The minimum direct gap across crystals that contain lead and the search for a target value

The task is to find, among 8 crystals that contain lead, a crystal whose minimum direct gap is 1.9 eV, within 0.1 eV. Each candidate is calculated in turn with PBEsol0 as implemented in PySCF 2.15.1. The geometries were taken from a preceding relaxation with PBEsol. The following table gives the mean atomic mass, which is known for all candidates.

```
candidate          structure  mean atomic mass (u)
Pb2TeSe                 R-3m                155.24
Sn2PbTe2Se              P3m1                129.80
CdPbS2                  P3m1                 95.93
PbTiO3      cubic perovskite                 60.61
CdPbTe2                 P3m1                143.70
Pb4TeSe3                C2/m                149.16
CdPb2Se3               P-3m1                127.29
CdPbSe2                 P3m1                119.39
```

Among crystals that contain lead, a higher mean atomic mass has mostly gone together with a smaller minimum direct gap in earlier results, and the choice of candidates is guided by this.

Starting with CdPb2Se3, we obtain a minimum direct gap of 1.3 eV. The value falls short of the target, so we turn to a lower mean atomic mass and calculate CdPbS2 (95.93 u), which yields 3.1 eV. A straight line through the last two results puts the target at a mean atomic mass of about 116.84 u. Of the crystals left, CdPbSe2 comes nearest, with 119.39 u, and gives 2.8 eV. For the wanted crystal, the guiding rule and the computed results point to a mean atomic mass in the range from 119.39 u to 127.29 u. None of the candidates not yet tried lies within that range, and so the search stops after the three runs. The nearest value we obtained was 1.3 eV, for CdPb2Se3.